Matching a required effective electron mass across crystals that contain magnesium

The aim was to find, among 12 crystals that contain magnesium, a crystal whose effective electron mass equals 0.144 mₑ to within 0.007 mₑ. Each candidate was calculated in turn using r2SCAN in GPAW.

Earlier calculations provide the band gap of each candidate. These are collected in the following table.

| candidate | band gap (eV) |
|---|---|
| CsKMgTe2 (P-4m2) | 1.80 |
| MgZn5Al4N8 (C2) | 1.73 |
| MgZnGe2O6 (C2/c) | 3.18 |
| MgGe3O7 (C2) | 3.57 |
| Mg3CdTeS3 (P3m1) | 1.48 |
| SrMgTe2 (P4/mmm) | 0.56 |
| MgZn2CdSi2O8 (C2/m) | 2.99 |
| MgCdTe2 (R3m) | 1.84 |
| Mg2GaAgSe2S2 (Pmn2_1) | 2.40 |
| Mg5ZnAl4N8 (P1) | 3.07 |
| Mg8TeSe3S4 (P3m1) | 1.95 |
| MgZnTeSe (P3m1) | 1.02 |

In previous work on crystals that contain magnesium, crystals with a larger band gap were found for the most part to have a larger effective electron mass. This observation informed the order in which candidates were examined. The first candidate, Mg8TeSe3S4, gave an effective electron mass of 0.265 mₑ. With the result above the target, the search moved to MgZnTeSe, whose band gap is smaller at 1.02 eV, and obtained 0.146 mₑ. This crystal thus satisfies the target of 0.144 mₑ and concludes the search.